This memo tracks a search: for W2Si3Ge (Amm2), what strain along [100] under uniaxial stress brings the volume per atom to 13.91 Å³ within 0.02 Å³? Each run uses PBE in VASP. Keep in mind that the calculations can only be done at -2, -1, 0, +1 and +2 %.

We start at −1 % and get 14.01 Å³. So far the result is too high. We know that stretching a crystal usually gives it more volume, so that points to −2 % as the next setting. It gives 13.92 Å³. That is inside the tolerance, so the search stops here after two runs.